Task: among 12 crystals of space group Imm2, find one whose maximum zone-centre phonon frequency without LO shift is 356.1 cm⁻¹, within 20.0 cm⁻¹. Candidates are computed one after another. We use MACE-MPA-0 in MACE.

Below, each candidate appears with its known mean atomic mass.

```
candidate   mean atomic mass (u)
AlIn2Sb3                     104
GaIn2As2P                     80
NbWMoSi6                      60
MnCd4Te5                     114
MnFeCo2                       57
SiGeSn2Se8                    81
EuAlGa2Pt                    103
HfAl2PbO6                     54
CaZrAl2O6                     28
Al3SbAs2                      59
MgZn6O7                       38
GaIn2B2Sb5                    93
```

The choice rests on earlier results for crystals of space group Imm2. There, a higher mean atomic mass mostly comes with a lower maximum zone-centre phonon frequency without LO shift.

1. First candidate: HfAl2PbO6, with a maximum zone-centre phonon frequency without LO shift of 732.7 cm⁻¹.
2. The value is too high. We choose MnCd4Te5, whose mean atomic mass is higher, at 114 u. It returns 170.7 cm⁻¹.
3. A straight line through the last two results puts the target at a mean atomic mass of about 94 u. Among those left, GaIn2B2Sb5 comes nearest, at 93 u. It gives 445.1 cm⁻¹.
4. The linear estimate from the last two results is a mean atomic mass of about 100 u. The closest remaining candidate is EuAlGa2Pt, with 103 u. Its result is 274.3 cm⁻¹.

The search ends without a match. The results so far and the search rule place the wanted crystal at a mean atomic mass between 93 u and 103 u. None of the untried candidates lies in that range. The closest result is that of EuAlGa2Pt, at 274.3 cm⁻¹.